We want to find the biaxial strain in the (0001) plane at which Ta3NbV2N6 (P321) has a mean nearest-neighbour distance of 2.0564 Å, give or take 0.0020 Å. To get there, we run PBE in CP2K. The runs are limited to -1.6, -0.8, 0, +0.8 and +1.6 %, with nothing in between.

The first run, at -0.8 %, gives 2.0476 Å.

So far the result is too low. The physics helps here: stretching a crystal usually moves its atoms apart. Following that, we pick +0.8 %, which comes out at 2.0665 Å.

A straight line through the last two runs hits the target at about -0.06 %. The nearest setting we can use is 0 %, which gives 2.0570 Å.

So we're within the tolerance, and that ends the search.